Finding the share of N replaced by P that gives AlN (rock salt) a target mean nearest-neighbour distance

Runs with LAK in VASP 6.6.1 are used to find the share of N replaced by P at which the mean nearest-neighbour distance of AlN (rock salt) equals 2.44 Å within 0.03 Å. Calculations are available only at the following settings: 0, 25, 50, 75 and 100 %.

We start at 50 % and obtain 2.30 Å. The value is below the target, but the direction is not yet known, so we try 100 %. This gives 2.52 Å. The last two runs, joined by a straight line, point to about 82 %. The run at 75 %, the nearest setting, gives 2.43 Å. This lies within the tolerance of the target, so the search ends after three runs.

The table below lists every run described above, in the order in which it was made.

```
share replaced (%)  mean nearest-neighbour distance (Å)
50                                                 2.30
100                                                2.52
75                                                 2.43
```